To find the pressure that brings the lattice parameter b of CsO (Immm) to 6.2696 Å (within 0.0200 Å), a series of PBE calculations was run in GPAW. Runs are available only at 0, 1, 2 and 4 GPa.

At 0 GPa, the starting point, the result is 6.5796 Å. At this stage the value is too high. Given that pressure usually shortens the lattice parameters, 1 GPa is the setting to try. It returns 6.4640 Å. On a linear estimate the target lies at about 2.7 GPa. Running at the nearest available setting, 2 GPa, yields 6.3849 Å. From the last two points, a linear estimate places the target at about 3.5 GPa. The run at 4 GPa, the closest setting, returns 6.2751 Å. This lies within tolerance of the target of 6.2696 Å, and the search ends after four runs.

The table below gives every run from this memo, in order of execution.

```
pressure (GPa)	b (Å)
0	6.5796
1	6.4640
2	6.3849
4	6.2751
```